The aim of this part is to find the biaxial strain in the (0001) plane at which the density of Cd2PbSe2S (P-3m1) reaches 6.902 g/cm³, to within 0.010 g/cm³, using PBE calculations in VASP 6.6.1. Only the settings 0, +1.2, +2.4 and +3.6 % were available for the runs.

The first run, at +3.6 %, gives 6.748 g/cm³. Physics gives a clear hint here: stretching a crystal usually lowers its density. With the value too low, the next setting to try was +2.4 %, and it produced 6.826 g/cm³. A straight line through the last two runs reaches the target at about +1.2 %, so the next run was made at the nearest available setting, +1.2 %, which gives 6.907 g/cm³. This meets the target of 6.902 g/cm³ within the tolerance, which brought the search to an end.

The table below lists all of the runs described above, in the order in which they were carried out.

| strain (%) | density (g/cm³) |
|---|---|
| 3.6 | 6.748 |
| 2.4 | 6.826 |
| 1.2 | 6.907 |